At which biaxial strain in the (11-20) plane does the density of GeO2 (P3_221) reach 3.99 g/cm³, within 0.01 g/cm³? Calculations with PBE in VASP answer this. We can run the calculation at -0.75, 0, +0.75 and +1.5 % only.

At 0 %, the first run gives 4.03 g/cm³. The result is too high. Recall that stretching a crystal usually lowers its density. We therefore try +1.5 % and get 3.96 g/cm³. From the last two runs, a straight line puts the target at about +0.86 %. The nearest setting is +0.75 %. There we get 3.99 g/cm³. This meets the target 3.99 g/cm³. No further runs are needed.